Search over the biaxial strain in the (001) plane for a specified in-plane stress in Co2NiSi6 (I4/mmm)

For Co2NiSi6 (I4/mmm), we look for the biaxial strain in the (001) plane giving an in-plane stress of 5.5 GPa, accepting results within 0.6 GPa. The calculations use PBEsol in VASP 6.6.1. The workflow supports runs at the following settings only: -2.4, -1.2, +1.2 and +2.4 %.

A first calculation at +1.2 % returns 2.7 GPa.

Because more stretching needs more tensile stress and the current value is too low, the workflow selects +2.4 % as the next setting. It returns 5.2 GPa.

This meets the target of 5.5 GPa within the tolerance, which concludes the search.